This section describes how I searched 11 crystals of space group P6/mmm for a maximum zone-centre phonon frequency without LO shift of 164.25 cm⁻¹ (within 10.00 cm⁻¹), computing the maximum zone-centre phonon frequency without LO shift for each candidate in turn with PET-OMat-S in UPET 0.3.1. From earlier calculations, I have the following values of volume per atom for the candidates.

```
candidate	volume per atom (Å³)
LaAg2	24.9
LaCu2	20.7
LaAu2	24.5
SrAu5	21.9
Al2Mo	15.2
LaPd2Ge3	19.4
LaFe3Si2	14.8
ThNi2	18.2
WSeO6	14.3
Mo	16.0
RbLi4La	35.9
```

Earlier results for crystals of space group P6/mmm show that those with a larger volume per atom mostly have a lower maximum zone-centre phonon frequency without LO shift. I used this to guide the choice of the next candidate.

The first candidate is LaCu2, whose maximum zone-centre phonon frequency without LO shift comes out as 176.99 cm⁻¹. To bring the result down, I turned to LaAu2, which has a larger volume per atom of 24.5 Å³. Its result is 124.95 cm⁻¹. The last two results, joined by a straight line, point to a volume per atom of about 21.6 Å³. Among those left, SrAu5 is closest, at 21.9 Å³. It yields 159.57 cm⁻¹. With this result, the crystal meets the target value 164.25 cm⁻¹, and no further candidates were needed.